# A target minimum direct gap among crystals of space group Pm that contain sulfur

The goal is to find, among 14 crystals of space group Pm that contain sulfur, one with a minimum direct gap of 0.400 eV to within 0.090 eV. We compute the minimum direct gap candidate by candidate, using PBEsol in GPAW.

For every candidate, we already know the mean atomic mass, listed here:

\begin{tabular}{lr}
\hline
candidate & mean atomic mass (u) \\
\hline
Mg4Se3S & 45.8 \\
MgHg3S4 & 94.3 \\
Rb2Se2SN2O3 & 43.7 \\
In4TeSeS2 & 91.2 \\
Mg2Sn2SeS3 & 57.6 \\
Cd2SeS & 84.0 \\
Cd6Te3Se2S & 103.9 \\
La8Se3S3N4 & 83.4 \\
Sn4TeSeS2 & 93.2 \\
Zn2Pb2Te3S & 120.0 \\
Mg3Zn5Se4S4 & 52.7 \\
GeSnS2 & 63.9 \\
Na2H2SO & 16.0 \\
Zr3HfS8 & 59.1 \\
\hline
\end{tabular}

We can lean on earlier results here. For crystals of space group Pm that contain sulfur, a higher mean atomic mass mostly comes with a smaller minimum direct gap.

First up is Rb2Se2SN2O3, at 1.181 eV.

That is too high, so a crystal with a higher mean atomic mass comes next: GeSnS2, with a mean atomic mass of 63.9 u. It gives 0.807 eV.

A linear estimate from the last two results suggests a mean atomic mass of roughly 85.9 u. The nearest remaining candidate is Cd2SeS, with 84.0 u, and it gives 0.663 eV.

The value is too high. A crystal with a higher mean atomic mass is taken next, Sn4TeSeS2 (93.2 u), and gives 0.715 eV.

That didn't go as expected. With Sn4TeSeS2 we landed further from the target, so clearly the mean atomic mass isn't all that matters. Since the result is above the target, we turn to a crystal with a higher mean atomic mass, namely Cd6Te3Se2S (103.9 u). It gives 0.370 eV.

This is the crystal that meets 0.400 eV, and we stop.